**Searching crystals of space group Cm for a target minimum direct gap**

Using the unnamed code with r2SCAN, we go through 15 crystals of space group Cm, one at a time, to find a minimum direct gap of 5.375 eV within 0.100 eV. Earlier calculations give the mean nearest-neighbour distance of each candidate, listed below.

| candidate | mean nearest-neighbour distance (Å) |
|---|---|
| AlGaIn2Se6 | 2.5276 |
| AlIn3AsP3 | 2.4556 |
| Al4SbP3 | 2.4020 |
| In5BP6 | 2.3103 |
| ZnHgSe2 | 2.5124 |
| SiGeSnN4 | 1.9002 |
| AlGa3AsPN2 | 2.0685 |
| Al2Cd3SnO8 | 1.9764 |
| YAlGa2O6 | 1.8892 |
| ZrHfTi2O8 | 1.9082 |
| Al6AsN5 | 1.9369 |
| YGa2InN4 | 2.0944 |
| Al4SbAsP2 | 2.4212 |
| Y2HfSiO7 | 1.8499 |
| AlGaIn2Sb4 | 2.7062 |

Earlier results for crystals of space group Cm show that those with a larger mean nearest-neighbour distance mostly have a smaller minimum direct gap. We use this to guide the choice.

First up is SiGeSnN4. Its minimum direct gap is 1.613 eV. With the result below the target, the next choice is Y2HfSiO7, which has a smaller mean nearest-neighbour distance of 1.8499 Å. Its result is 5.329 eV. This crystal is the one we were looking for, and the search stops here.